Calculations with r2SCAN+rVV10 in VASP 6.6.1 were used to determine at which share of S replaced by Te the lattice parameter a of WMo3Se3S5 (Pm) came to 5.638 Å, within 0.020 Å. Only the settings 0, 20, 60, 80 and 100 % were available for the runs.

Starting at 80 %, the first result was 5.870 Å. The value was too high. Since one run alone did not show which way to go, a second run followed at 60 %, giving 5.786 Å. A linear estimate from the last two runs put the target at about 25 %, so the next run was made at the nearest available setting, 20 %. It gave 5.640 Å. This was within the tolerance, and the search ended there.